## On the density of crystals of space group P4/mmm and the search for a target value

We search 10 crystals of space group P4/mmm for a density of 4.795 g/cm³, allowing a tolerance of 0.200 g/cm³. Each candidate is treated individually with VASP 6.6.1 at the PBE level. The following table gives the known mean atomic mass for all candidates.

| candidate | mean atomic mass (u) |
|---|---|
| Ti3MoSi8 | 38.69 |
| Zr2ZnN2 | 55.17 |
| Y2PbF2 | 84.60 |
| ZrInS3 | 60.44 |
| Sc2Al3As3 | 49.45 |
| Li4Al2Mo | 25.38 |
| CsInH4 | 41.96 |
| Ca2Ge3N | 52.01 |
| BF | 14.90 |
| K3Ge | 47.48 |

For crystals of space group P4/mmm, prior data suggest that the mean atomic mass and the density rise together: a higher mean atomic mass mostly coincides with a higher density. This relation is used to guide the search.

1. The search starts with K3Ge, which gives 1.879 g/cm³.
2. With the result too low, Y2PbF2 is selected for its higher mean atomic mass (84.60 u). Its calculated value is 6.941 g/cm³.
3. The linear estimate based on the preceding two results gives a mean atomic mass of roughly 68.86 u. We therefore calculate ZrInS3 (60.44 u), the closest remaining candidate, and obtain 3.840 g/cm³.

After three runs, no crystal satisfying the criterion was identified. The closest result is 3.840 g/cm³ for ZrInS3. According to the guiding rule and the data collected, the sought crystal should exhibit a mean atomic mass between 60.44 u and 84.60 u, and none of the candidates not yet examined lies there.